# Finding the thickness of a film with (0001) faces that gives Li2AuP (P6_3/mmc) a wanted work function

Using PBE in CP2K 2026.2, we calculate the work function of Li2AuP (P6_3/mmc) at several values of the thickness of a film with (0001) faces until it reaches 1.56 eV, within 0.02 eV. Calculations are available only at 3.9, 7.8, 11.7 and 15.6 Å, so the answer has to be chosen from among these settings.

The search opens with a run at 15.6 Å, which gives 1.88 eV. We started at one end of the available settings, and the value there is too high. Only the settings on the opposite side can help, so the next run uses 11.7 Å and yields 1.82 eV. This moved towards the target but fell short, so we go further, to 7.8 Å, and obtain 1.78 eV. The last step went the right way but not far enough, so the next run is at 3.9 Å, further on. It gives 1.56 eV. That is close enough to the target, and the search is complete after four runs.